**Finding the biaxial strain in the (001) plane that gives RuSi (CsCl type) a chosen mean nearest-neighbour distance**

Runs with PET-OMat-S in UPET are used to find the biaxial strain in the (001) plane that brings the mean nearest-neighbour distance of RuSi (CsCl type) to 2.5546 Å, within 0.0030 Å. Calculations are available only at -2, -1, 0, +1 and +2 %.

The first run, at 0 %, gives 2.5426 Å. +1 % comes next and gives 2.5554 Å. It was chosen because the value so far is too low and stretching a crystal usually moves its atoms apart. The result is within the tolerance, and no further run is needed. Interpolation between the runs puts exactly 2.5546 Å at about +0.94 %.